Task: which of 8 films with (010) faces has an electron affinity of 3.275 eV, within 0.090 eV? We calculate the electron affinity with PW91 in Quantum ESPRESSO, one candidate at a time. The crystal structures were relaxed beforehand with another method, PBEsol.

The table below shows the band gap for each candidate. These values come from earlier calculations.

| candidate | crystal structure | film | band gap (eV) |
|---|---|---|---|
| Zr3Si3N6Cl2F4(010) | – | 7 Å, Cl at the surface | 2.778 |
| Zr3Si3H2N6F4(010) | – | 7 Å, H at the surface | 2.501 |
| Hf3Sn3Se4O8(010) | – | 7 Å, Se at the surface | 0.574 |
| Zr3Si3Br2N6F4(010) | – | 7 Å, Br at the surface | 2.803 |
| Ta2O5(010) | Cmmm | 19.5 Å | 0.997 |
| RbC2N3(010) | Pbcm | 9.8 Å | 4.467 |
| HfSnO4(010) | – | 7 Å, O at the surface | 2.334 |
| RbHfAgTe3(010) | P2_1/m | 12.5 Å | 0.989 |

This rule holds for films with (010) faces in earlier results: if the band gap is larger, the electron affinity is mostly smaller. It guides the search. We start with HfSnO4(010). Its electron affinity comes out as 5.420 eV. The result is too high. Next comes a crystal with a larger band gap. We take RbC2N3(010) (4.467 eV) and get 1.764 eV. The result is too low. Next comes a crystal with a smaller band gap. We take Zr3Si3Br2N6F4(010) (2.803 eV) and get 3.024 eV. From the last two points, a straight line suggests a band gap near 2.472 eV. We take Zr3Si3H2N6F4(010), which has 2.501 eV. The result is 3.109 eV. We made four runs toward the target of 3.275 eV. None of them found the wanted crystal. By the search rule and these results, its band gap should be between 2.334 eV and 2.501 eV. There is no untried candidate in this range. The closest was Zr3Si3H2N6F4(010), with 3.109 eV.